The aim is to find, among 9 films with (001) faces, one with an electron affinity of 1.54 eV, within 0.10 eV. Candidates are calculated one after another with PBEsol in GPAW. Earlier calculations give the band gap for each candidate, as listed below.

| candidate | crystal structure | film | band gap (eV) |
|---|---|---|---|
| CaS(001) | rock salt | 14.1 Å | 2.288 |
| In2O3(001) | C2/c | 10.6 Å | 1.378 |
| PtS2(001) | Pnnm | 3.7 Å | 0.796 |
| CaF2(001) | Pnma | 3.5 Å | 7.494 |
| LiI(001) | rock salt | 5.9 Å | 4.241 |
| TaFeO4(001) | P2_1/c | 5.1 Å | 0.226 |
| SrMgO2(001) | Pnma | 10.8 Å | 2.901 |
| NaCl(001) | rock salt | 14.0 Å | 5.043 |
| HfTiO4(001) | P2_1 | 5.0 Å | 2.651 |

Among films with (001) faces, a larger band gap mostly goes with a smaller electron affinity, according to earlier results. The search uses this as a guide.

The first calculation, for In2O3(001), gives 4.96 eV.

Since the value is too high, CaF2(001) is chosen next for its larger band gap, 7.494 eV. It gives 1.58 eV.

The result meets the target value 1.54 eV. This crystal is the one sought, found after two runs.